**A search of crystals that contain antimony for a specified Debye temperature**

We sought, among 14 crystals that contain antimony, a crystal with a Debye temperature of 174 K to within 10 K. Candidates were calculated one after another with SevenNet-0 using SevenNet. Below, each candidate is listed together with its known mean atomic mass.

```
candidate,structure,mean atomic mass (u)
In2SbAs,P-4m2,107
Bi4SbIO4,C2/m,115
GaIn6Sb7,R3m,115
BaTaSbO6,P312,60
Cu5Au3Sb8,P-3m1,118
Al4GaB3Sb8,Cm,74
In2SbP,P-4m2,96
Ga2SbAs,P-4m2,84
Al2SbAs,P-4m2,63
In4CdSb4S,R3m,109
B2SbAs,P-4m2,55
ScPb2SbO6,Fm-3m,68
Ga4SbAsP2,P-42m,67
Y3Ga2Ir2Sb2,C2/m,115
```

For crystals that contain antimony, earlier results indicate that the Debye temperature is mostly lower where the mean atomic mass is higher. The search made use of this relation. The search started with Ga4SbAsP2, whose Debye temperature comes out as 270 K. As the result exceeds the target, we turned to a crystal with a higher mean atomic mass, namely In2SbP (96 u), which yields 169 K. The result lies within the tolerance, and this crystal is therefore the one sought.